This example shows how to search for the strain along [010] under uniaxial stress that brings the volume per atom of Ga2O3 (C2/m) to 10.72 Å³, within 0.01 Å³. Each run is a PBEsol calculation in VASP 6.6.1. Runs are possible at 0, +1, +2 and +3 %, and at no other settings in between or beyond these.

Our first calculation is at 0 %. The result is 10.58 Å³. So far the value is too low. Since stretching a crystal usually gives it more volume, the next setting to try is +1 %, which gives 10.62 Å³. Fitting a straight line to the last two runs puts the target at about +3.5 %. Running at the nearest available setting, +3 %, we obtain 10.72 Å³. That falls within the tolerance, and the search is complete.